My goal was a lattice parameter c of 4.4865 Å for NaSrP (P-62m), within 0.0100 Å, by adjusting the share of Sr replaced by Ba. I did the calculations in the unnamed plane-wave code at the r2SCAN+SOC level. Of all the settings, only 0, 33.3, 66.7 and 100 % are open to me for runs.

At 33.3 %, the first result was 4.5482 Å.

The value was above the target. Since a single run doesn't show the direction, I made a second one at 0 %, which gave 4.4825 Å.

That falls within the tolerance, so I did not need further runs. It took two runs in all.